I tried to determine the strain along [0001] under uniaxial stress at which Zn4TeSeS2 (P3m1) reaches a transverse strain of -0.240 %, allowing a deviation of 0.050 %. All runs were done with r2SCAN in VASP. Only -2, -1, +1 and +2 % could be used as settings in my runs.

For a starting point I chose -2 %. This gave 0.478 %. Because a crystal that is stretched in one direction usually shrinks across it, and my value was too high, I tried -1 % next and obtained 0.231 %.

Using the last two runs for a linear estimate, I expected the target at roughly +0.9 %. At +1 %, the closest setting I had, the result was -0.226 %. Since this lies within the tolerance, I took it as the final result and stopped.